At which pressure does the shortest interatomic distance of PbTiO3 (cubic perovskite) reach 1.935 Å, within 0.005 Å? PBE calculations in the unnamed code answer this. No setting other than -2, -1, 0, 0.9, 4.5, 9, 15 and 30 GPa can be run.

We start at 0 GPa and obtain 1.983 Å. The current result is too high. Because pressure usually brings the atoms closer together, the step goes to 0.9 GPa. It gives 1.980 Å. A straight line through the last two runs reaches the target near 14.40 GPa. The nearest available setting is 15 GPa, which gives 1.935 Å. That meets the target 1.935 Å within the tolerance. Search complete after three runs.